### The biaxial strain in the (110) plane at which Ta4N5 (I4/m) reaches the wanted volume per atom

For Ta4N5 (I4/m), we want a volume per atom of 11.26 Å³ (within 0.02 Å³) and ask which biaxial strain in the (110) plane gives it. Calculations with SevenNet-l3i5 in SevenNet 0.13.0 were used to find out. The runs were limited to -2, -1, 0, +1 and +2 %, so no other settings were available to us.

At 0 %, the result is 11.36 Å³. Since stretching a crystal usually gives it more volume and our value was too high, it made sense to try −1 % next. That run gave 11.25 Å³. That lies within the tolerance of the target, so no more runs are needed. To hit 11.26 Å³ exactly, interpolation between the runs suggests a setting of about −0.91 %.